### Searching crystals of the CdI2 type that contain platinum for a target volume per atom

The question is which of 9 crystals of the CdI2 type that contain platinum has a volume per atom of 15.80 Å³, within 0.10 Å³. The volume per atom is calculated with EAM in LAMMPS 22 Jul 2025, one candidate at a time. For every candidate, the mean atomic mass is already available. The list follows.

| candidate | mean atomic mass (u) |
|---|---|
| Pd2Pt | 135.97 |
| CuPt2 | 151.24 |
| Co2Pt | 104.32 |
| NiPt2 | 149.62 |
| PdPt2 | 165.53 |
| Ni2Pt | 104.16 |
| Cu2Pt | 107.39 |
| Ag2Pt | 136.94 |
| AuPt2 | 195.71 |

Candidates are chosen with one trend in mind. In earlier results for crystals of the CdI2 type that contain platinum, those with a higher mean atomic mass mostly show a larger volume per atom.

For Co2Pt, the first candidate, the volume per atom is 12.38 Å³. The value is too low. The next crystal, PdPt2, has a higher mean atomic mass of 165.53 u. The result is 14.86 Å³. The last two results, joined by a straight line, suggest a mean atomic mass of about 188.73 u. AuPt2 is nearest among those left, at 195.71 u. It gives 15.79 Å³. This crystal reaches 15.80 Å³ within the tolerance. The search stops here.